# Finding the pressure at which Al3GaB2N6 (P3m1) reaches a set volume per atom

Aim of these runs: find the pressure at which the volume per atom of Al3GaB2N6 (P3m1) comes to 8.98 Å³ within 0.02 Å³. Method: PBEsol, program: VASP. The settings available to me are 0, 4, 8 and 12 GPa, and no others.

I start at 8 GPa, which gives 8.83 Å³.

The value so far is too low. Since pressure lowers the volume per atom, I moved to 4 GPa, which gives 8.97 Å³.

Close enough to 8.98 Å³. I stop the search after two runs.